Matching a wanted mean nearest-neighbour distance among crystals that contain zirconium

Which of 13 crystals that contain zirconium has a mean nearest-neighbour distance of 2.192 Å, within 0.020 Å? We calculate the mean nearest-neighbour distance for one candidate at a time, with SevenNet-0 in SevenNet. For each candidate, the table shows its known mean atomic mass.

| candidate | mean atomic mass (u) |
|---|---|
| ZrCoNiSi2 (I-4m2) | 53.0 |
| BaSrZrHfO6 (F-43m) | 59.1 |
| SrZrRu6Si4 (P6/mmm) | 74.8 |
| LiZr2GaO6 (P4/mmm) | 35.5 |
| ZrHf3O8 (P2/m) | 62.9 |
| KLaZr2O6 (Amm2) | 45.6 |
| ZrPbS2F2 (P4mm) | 66.8 |
| Zr5Hf2N7 (R-3m) | 65.1 |
| ZrSi2GeO8 (I-4m2) | 29.0 |
| Zr3HfS8 (P-42m) | 59.1 |
| ZrHf3N4 (Cmmm) | 85.3 |
| ZrHfSn2O8 (P222) | 52.9 |
| ZrHf2NbO8 (R3m) | 55.8 |

The choice follows a trend seen in earlier results for crystals that contain zirconium. In these crystals, the mean nearest-neighbour distance mostly rises with the mean atomic mass. A higher mean atomic mass usually means a larger mean nearest-neighbour distance. First up is ZrSi2GeO8, with a mean nearest-neighbour distance of 1.712 Å. Too low. BaSrZrHfO6 has a higher mean atomic mass, namely 59.1 u, so it comes next. It gives 2.264 Å. A straight line through the last two results puts the target at a mean atomic mass of about 55.2 u. Of the crystals left, ZrHf2NbO8 comes closest, at 55.8 u. It gives 2.183 Å. The result is within the tolerance of the target value. This crystal is the answer.